Calculations with PBE in VASP are used to find the strain along [100] under uniaxial stress at which SiC (Cm) has a volume per atom of 10.602 Å³, within 0.007 Å³. Runs are possible only at the following settings: -0.8, 0, +0.8 and +1.6 %.

The first run, at 0 %, gives 10.614 Å³. Because stretching a crystal usually gives it more volume, and the value so far is too high, the search was moved to -0.8 %. A value of 10.581 Å³ was found. 10.602 Å³ is bracketed by the results for -0.8 % and 0 %, two neighbouring settings, but neither result is within the tolerance, so no setting is found. The nearest result, 10.614 Å³, was obtained for 0 %. Interpolation along a straight line between the two gives about -0.29 %.